### Which of the crystals of space group Pnma has the desired mean nearest-neighbour distance?

The question is which of 13 crystals of space group Pnma has a mean nearest-neighbour distance of 2.65 Å, within 0.03 Å. The mean nearest-neighbour distance was calculated for one candidate at a time, with r2SCAN in GPAW.

Each candidate's mean atomic mass, which was available beforehand, is given below.

```
candidate  mean atomic mass (u)
RuAs                         88
FeSb2S4                      61
CaH2                         14
YNi                          74
CoB                          35
TlPbBr3                     130
TiSi                         38
Rh2Sn                       108
PbZrO3                       69
CaTiO3                       27
ZrTe                        109
HfPdSi                      104
PtGe                        134
```

The choice of the next candidate is guided by earlier results for crystals of space group Pnma, in which a higher mean atomic mass mostly coincided with a larger mean nearest-neighbour distance. Starting with PbZrO3, the result is 2.19 Å. Too low, so TlPbBr3 was next, as its mean atomic mass of 130 u is higher. The result was 3.09 Å. A linear estimate from the last two results points to a mean atomic mass near 100 u. The closest remaining candidate is HfPdSi, at 104 u, which gives 2.57 Å. Draw a straight line through the last two points. It reaches the target at a mean atomic mass of roughly 108 u. Rh2Sn, at 108 u, is the closest match left. It gives 2.66 Å. That matches the target of 2.65 Å, so this crystal is the one looked for.